Target: volume per atom of 20.8 Å³ ± 0.6 Å³ among 9 crystals that contain gallium. Candidates are calculated one by one with r2SCAN+D4 in the unnamed code. The table lists the mean atomic mass, known beforehand, for each candidate.

| candidate | structure | mean atomic mass (u) |
|---|---|---|
| GaIn3Cd2O8 | R-3m | 55 |
| GaAlSb2 | Pmn2_1 | 85 |
| Ga2AsP | P3m1 | 61 |
| GaCuSe2 | I-42d | 73 |
| AlGaTe5 | I-4 | 105 |
| GaInSeS | P-6m2 | 74 |
| GaCdCuS3 | Cm | 57 |
| GaSe | P6_3/mmc | 74 |
| Al2Ga2SiO8 | C2/m | 27 |

Earlier results for crystals that contain gallium show that those with a higher mean atomic mass mostly have a larger volume per atom. This guides the choice of the next candidate.

First candidate: GaCuSe2, volume per atom 21.5 Å³.

The result is too high. Moving to a lower mean atomic mass, Ga2AsP at 61 u gives 21.2 Å³.

This crystal is the one that was looked for, and the search ends.